# Locating a target electron affinity among films that contain selenium

An electron affinity of 4.296 eV, to within 0.030 eV, is the aim of a search among 8 films that contain selenium. Candidates are calculated one at a time with r2SCAN in VASP. Relaxation of the structures had been carried out beforehand with PBE. The band gap of each candidate is known from earlier calculations and is listed below.

| candidate | crystal structure | film | band gap (eV) |
|---|---|---|---|
| Al2SeS(100) | Pmn2_1 | 11.2 Å | 1.5 |
| ZnCd2SeS2(11-20) | P3m1 | 8.3 Å | 2.1 |
| Ca2Zn2SeS3(11-20) | P3m1 | 8.3 Å | 2.9 |
| NaCrSe2(11-20) | R-3m | 7.6 Å | 0.4 |
| LiCrSeS(11-20) | R3m | 7.2 Å | 0.4 |
| PbSe(001) | rock salt | 9.3 Å | 1.1 |
| Ge3TeSeS(010) | Cm | 10.0 Å | 0.9 |
| Ge2SnTeSe2(11-20) | P3m1 | 4.2 Å | 1.2 |

For films that contain selenium, a larger band gap has mostly been found together with a smaller electron affinity. The next candidate is chosen on this basis. For Al2SeS(100), taken first, the electron affinity is found to be 4.006 eV. The result falls short of the target, and a candidate with a smaller band gap is therefore chosen, namely PbSe(001) (1.1 eV). It yields 3.603 eV. The value obtained for PbSe(001) does not follow the expected tendency and moves away from the target. The band gap alone is thus not decisive, and the search proceeds. As the value is too low, LiCrSeS(11-20) is calculated next, its band gap being smaller at 0.4 eV. The result is 4.692 eV. The last two results, joined by a straight line, suggest a band gap of about 0.7 eV. Among those left, Ge3TeSeS(010) (0.9 eV) is closest, and it gives 4.282 eV. The crystal sought is thus found after four runs.